Which biaxial strain in its plane gives the wanted minimum optical phonon frequency for HfS2 (single layer)

To find the biaxial strain in its plane that gives HfS2 (single layer) a minimum optical phonon frequency of 150.8 cm⁻¹ (within 0.4 cm⁻¹), I ran SIESTA 5.4.2 with PBEsol at several settings. The calculations can only be done at -1.5, 0, +1.5 and +3 %, so those are the values to pick from.

The first run, at -1.5 %, gave 151.8 cm⁻¹. My first run was at an end of the range. The value came out too high. That leaves settings on one side only, so I moved to 0 %. It gives 150.7 cm⁻¹. This lies within the tolerance of the target. The search took two runs.